At which biaxial strain in the (0001) plane does the minimum direct gap of ScGeSnSbSe5 (P3m1) come to 0.677 eV, within 0.006 eV? Calculations with rVV10 in the unnamed plane-wave code are used to answer this. Only the following settings can be computed: -2, -1, 0, +1 and +2 %.

At 0 %, the first calculation gives 0.710 eV. A second run at -2 % is needed to establish the direction, since the first value is too high. It gives 0.759 eV.

From a straight line through the two latest points, the target lies at about +1.3 %. At +1 %, the nearest setting, the result is 0.679 eV. This run is within the tolerance. No further settings are tried.